Which of 12 crystals that contain indium had a minimum direct gap of 3.0 eV, within 0.1 eV? To find out, we calculated the minimum direct gap of one candidate at a time, using B3LYP in VASP 6.6.1. Before these calculations, the crystal structures had been relaxed with PBEsol.

For every candidate, the mean atomic mass was known in advance. It is given in the table below.

```
candidate,structure,mean atomic mass (u)
Al3InAs4,R3m,61.93
InHO2,Pmn2_1,36.96
ScInN2,Cmmm,46.95
In2CdS4,spinel,67.18
AlGa2In3N6,P31m,49.58
Al3Ga2InSb6,Cm,88.81
ZnAlInO4,R3m,38.74
AlIn3N4,P3m1,53.43
AlGaInSb3,P3m1,96.13
ScGaInN3,Imm2,45.25
AlGaIn2Sb4,R3m,101.67
MgIn2O4,spinel,45.42
```

We used a trend seen in earlier results for crystals that contain indium: those with a higher mean atomic mass mostly had a smaller minimum direct gap. This guided which candidate we picked. We started with AlGa2In3N6. Its minimum direct gap was 2.1 eV. The result was below the target. We therefore picked InHO2, with a lower mean atomic mass of 36.96 u, and got 4.0 eV. The last two results defined a straight line, which met the target at a mean atomic mass of about 43.60 u. We chose ScGaInN3 (45.25 u) as the closest match and obtained 3.0 eV. The value lay within the tolerance, so this crystal was the one, and the search was complete after three runs.